**A target band gap among crystals of space group C2/m that contain oxygen**

Which of 11 crystals of space group C2/m that contain oxygen has a band gap of 2.50 eV, within 0.10 eV? We compute the band gap one candidate at a time with PBE in the unnamed plane-wave code.

The known mean atomic mass of each candidate:

| candidate | mean atomic mass (u) |
|---|---|
| TaAl2O5 | 39 |
| Hf2B2O | 79 |
| Ga2O3 | 37 |
| ZnO5 | 24 |
| RuWO4 | 58 |
| Al2O3 | 20 |
| TiSn2O6 | 42 |
| Sb2Te4O | 110 |
| Na3AlO3 | 21 |
| Ge4Bi2O | 103 |
| Nb2O5 | 38 |

Among crystals of space group C2/m that contain oxygen, a higher mean atomic mass has mostly gone with a smaller band gap in earlier results. The choice follows this.

The first candidate is TiSn2O6, with a band gap of 1.89 eV. Below the target, hence ZnO5 next, whose mean atomic mass of 24 u is lower. Result: 0.00 eV. ZnO5 took the value further from the target despite its mean atomic mass, so the rule of thumb has limits here. We continue. Since the value is too low, we pick Al2O3 with its lower mean atomic mass (20 u) and obtain 4.46 eV. Since the value is too high, we pick Na3AlO3 with its higher mean atomic mass (21 u) and obtain 2.52 eV. The result is within tolerance, so this is the crystal sought, and the search ends after four runs.